Calculations with PBEsol, run in VASP, are used to find the biaxial strain in the (001) plane at which Ti2CN (P4/mmm) has a volume per atom of 9.728 Å³ to within 0.020 Å³. No settings other than 0, +1, +2 and +3 % are available for calculation.

Starting at 0 % gives 9.581 Å³. Because stretching a crystal usually gives it more volume, a value that is too low points towards +2 %. That setting yields 9.890 Å³. The straight line through the two most recent runs meets the target at about +1.0 %. At +1 %, the nearest setting, the result is 9.736 Å³. The result is close enough to the target, and no further runs are needed.